### Search over pressure for a wanted density of MgTa2O6 (P4_2/mnm)

Calculations with PBEsol in VASP 6.6.1 were used to find the pressure at which MgTa2O6 (P4_2/mnm) has a density of 7.95 g/cm³, within 0.03 g/cm³. The settings at which runs are possible are limited to 0, 4, 8, 12 and 16 GPa.

The search was started at 0 GPa, where 7.80 g/cm³ was obtained. The run so far gave a value that is too low, and pressure raises the density. This points towards 8 GPa, which was run next and gave 8.11 g/cm³. The last two runs, joined by a straight line, reach the target at about 3.9 GPa. The run at 4 GPa, the nearest available setting, gave 7.96 g/cm³. The search was finished after three runs: at 4 GPa, 7.96 g/cm³ was obtained, which meets the target of 7.95 g/cm³.

The table below gives every run mentioned above, in the sequence in which it was carried out.

```json
[
  {"pressure (GPa)": 0, "density (g/cm³)": 7.80},
  {"pressure (GPa)": 8, "density (g/cm³)": 8.11},
  {"pressure (GPa)": 4, "density (g/cm³)": 7.96}
]
```